At which pressure does the band gap of Si2GeSnO8 (Imm2) reach 3.1 eV, within 0.1 eV? We answer this with PBE calculations in CP2K 2026.2. Structures come from an earlier relaxation with PBEsol. Only the settings 0, 5, 10 and 15 GPa are available for runs.

The first run, at 0 GPa, gives 2.4 eV. 5 GPa is tried next and gives 2.6 eV. It was the only direction left, because the first run used an extreme setting and its value was too low. From a linear estimate the target lies at about 17.5 GPa. Running at the nearest setting, 15 GPa, yields 3.1 eV. The result lies within the tolerance, and the search ends after three runs.